The volume per atom of InP (zinc blende) was to be brought to 25.400 Å³, within 0.010 Å³, by choosing the strain along [110] under uniaxial stress. Each run used Vashishta in LAMMPS. Runs were possible only at -0.75, 0, +0.75 and +1.5 %.

A first calculation at 0 % returned 25.262 Å³. It is known that stretching a crystal usually gives it more volume. Because the current value was too low, +0.75 % was chosen next. It gave 25.334 Å³. From a straight line through the last two points, the target lay at about +1.44 %. A run at the nearest available setting, +1.5 %, returned 25.403 Å³. The tolerance was met at this point, and the search for 25.400 Å³ was complete.